At which biaxial strain in the (001) plane does the mean nearest-neighbour distance of Zr4As4C (I4/mmm) come to 2.493 Å, within 0.002 Å? We answer this with calculations using PET-OMat-S in UPET 0.3.1. Calculations were possible only at -3.6, -2.4, -1.2 and 0 %.

We start at 0 %, which gives 2.527 Å. The value so far is too high. Since stretching a crystal usually moves its atoms apart, the next setting should lie on the side that corrects this, so we try −1.2 %, which gives 2.517 Å. Going by a straight line through the last two runs, the target lies at about −4.1 %. So the next run is at −3.6 %, the nearest possible setting, which gives 2.494 Å. The result is within the tolerance, so the search is complete after three runs in total.